**Bi3Te2Se (P3m1): strain along [1-100] under uniaxial stress required for a given volume per atom**

This search determined the strain along [1-100] under uniaxial stress at which the volume per atom of Bi3Te2Se (P3m1) equalled 31.724 Å³ within 0.020 Å³, using PBE+D3(BJ) in GPAW. The available settings were limited to -4.5, -3, -1.5 and 0 %, and no runs were made at other values.

At 0 %, the starting point, the result was 31.878 Å³. It was known that stretching a crystal usually gives it more volume. As the value was too high, -1.5 % was chosen next, and it gave 31.730 Å³. This was within the tolerance, and the search ended.